**Finding a chosen effective electron mass among crystals that contain aluminium**

Which of these 15 crystals that contain aluminium has an effective electron mass of 0.291 mₑ, within 0.020 mₑ? The effective electron mass is calculated with LDA in GPAW, one candidate at a time. The crystal structures were relaxed with r2SCAN before these calculations. For each candidate, the minimum direct gap is known from earlier calculations:

| candidate | structure | minimum direct gap (eV) |
|---|---|---|
| ScAlN2 | Pca2_1 | 1.767 |
| AlGa4As5 | Cm | 0.577 |
| Al3BAs2P2 | Pm | 0.597 |
| AlB2PN2 | I-4m2 | 1.321 |
| InAlN2 | Pca2_1 | 1.572 |
| Al4SbAs3 | Amm2 | 0.685 |
| AlAg2BS4 | I-4 | 2.019 |
| AlGa4As5 | R3m | 0.478 |
| AlGa2InO6 | R3 | 2.848 |
| AlIn3AsP3 | P3m1 | 0.408 |
| Al4AsP3 | Amm2 | 1.382 |
| Al3InO6 | R3 | 3.748 |
| YAlAs2 | P3m1 | 1.180 |
| CaAlInTe2S2 | C2 | 2.109 |
| LaAlO3 | cubic perovskite | 3.528 |

Among crystals that contain aluminium, a larger minimum direct gap has mostly gone with a larger effective electron mass in earlier results. That is a useful guide for picking the next candidate. The first crystal calculated is Al3InO6. Its effective electron mass is 0.375 mₑ. Too high. Moving to a smaller minimum direct gap, the next choice is LaAlO3 (3.528 eV), which yields 0.540 mₑ. Against the rule of thumb, LaAlO3 ends up further from the target. Clearly the minimum direct gap is not the only thing that matters here, so the search continues. Since the result is above the target, a crystal with a smaller minimum direct gap comes next. AlAg2BS4, at 2.019 eV, gives 0.223 mₑ. From a straight line through the last two points, the target corresponds to a minimum direct gap of roughly 2.343 eV. Among the remaining crystals, CaAlInTe2S2 with 2.109 eV comes closest. It gives 0.289 mₑ. That is close enough to 0.291 mₑ, which makes this the crystal the search was after.